For GaP (zinc blende), I searched for the strain along [111] under uniaxial stress that brings the density to 3.983 g/cm³ ± 0.005 g/cm³. All runs used PBE in Quantum ESPRESSO 7.5. In this setup, runs are possible only at -2, -1, 0, +1 and +2 %.

I started at −1 % and obtained 4.023 g/cm³. So far the result is too high. It is known that stretching a crystal usually lowers its density. On that basis I continued with +1 %, which gave 3.971 g/cm³. The target lies between the results at −1 % and +1 %, so I ran 0 % next. It gave 3.998 g/cm³. This search stops without a setting that meets the tolerance. The target of 3.983 g/cm³ falls between the results of the adjacent settings 0 % and +1 %, and neither is close enough. The best available is +1 %, which gave 3.971 g/cm³. A linear estimate between them places the target at about +0.6 %.